The biaxial strain in the (001) plane required for the volume per atom of CdHgBr4 (P-4m2) to reach 33.28 Å³, within a tolerance of 0.02 Å³, is located by a series of PBE+D3(BJ) runs in VASP. Runs could be performed at -1, 0, +1 and +2 % only.

The first run, at 0 %, gives 33.10 Å³. The current value was too low. Given that stretching a crystal usually gives it more volume, a run at +2 % was carried out, and 33.27 Å³ was found. With this value, the target of 33.28 Å³ is reached within the tolerance after two runs, and the search was stopped.